For Zr2HfTiO8 (Cm), the pressure is varied until the calculated minimum direct gap equals 3.06 eV within 0.01 eV. All runs use PBE in CP2K. Only the following settings can be evaluated: 0, 4, 8 and 12 GPa.

The first run, at 0 GPa, gives 3.01 eV. With the first run at the limit of the range giving too low a value, the remaining settings all lie on one side of it. Of these, 8 GPa is taken next. The result is 3.12 eV. Drawing a straight line through the two most recent results gives an estimate of about 3.6 GPa. At 4 GPa, the nearest setting available, the value is 3.07 eV. The target of 3.06 eV is met at 4 GPa, with 3.07 eV, after three runs.